This example shows how to search for the strain along [1-100] under uniaxial stress that brings the band gap of Si3Ge3N8 (P-6) to 4.58 eV, within 0.01 eV. Each run is an HSE06 calculation in VASP 6.6.1. The crystal structures used here had already been relaxed with PBEsol, which is a different method. Only the following settings are available for the runs: -1.5, 0, +1.5 and +3 %.

The first run, at 0 %, gives 4.68 eV. We are above the target, and we cannot tell from one result which way to go. A run at +3 % gives 4.44 eV.

A linear estimate from the last two runs points to about +1.2 %. The nearest setting we can use is +1.5 %, and it gives 4.58 eV. This is within the tolerance, so the search ends here.